Which of 10 films that contain arsenic has an ionisation energy of 5.39 eV, to within 0.03 eV? Candidates are calculated one after another with PBEsol in Quantum ESPRESSO. Previous calculations give the following values of the band gap for the candidates.

```
candidate           crystal structure    film  band gap (eV)
AlGa2As2P(100)                  I-4m2   7.9 Å           1.00
Al4SbAs2P(11-20)                  R3m   8.1 Å           0.85
Al2In3As4N(010)                   R3m   8.1 Å           0.78
In3AsPN(11-20)                   P3m1   4.0 Å           1.55
Ga5SbAs2P2(100)                 I-4m2   8.0 Å           0.55
AlGa2In2As5(100)                 Imm2   4.1 Å           1.28
BAsO4(100)                        I-4   9.0 Å           3.13
GaIn2As2P(010)                   Imm2   4.2 Å           0.97
CdAs(001)                        Pbca   8.0 Å           0.75
Al3Ga3Sb2As3P(010)                 Cm  12.3 Å           0.72
```

In earlier results for films that contain arsenic, those with a larger band gap have, for the most part, a higher ionisation energy. The selection of candidates takes this into account. BAsO4(100) is taken as the starting candidate, and its ionisation energy is found to be 8.48 eV. That is too high, so the next candidate has a smaller band gap: AlGa2As2P(100), at 1.00 eV. It gives 5.20 eV. This lies below the target. With its larger band gap of 1.28 eV, AlGa2In2As5(100) is calculated next and gives 5.12 eV. The result for AlGa2In2As5(100) runs against the expected trend, moving away from the target. The band gap therefore offers only partial guidance, and the search continues. With the value too low, In3AsPN(11-20) is chosen next for its larger band gap of 1.55 eV. The calculation returns 5.39 eV. This is close enough to the target of 5.39 eV, and the search concludes with this crystal after four runs.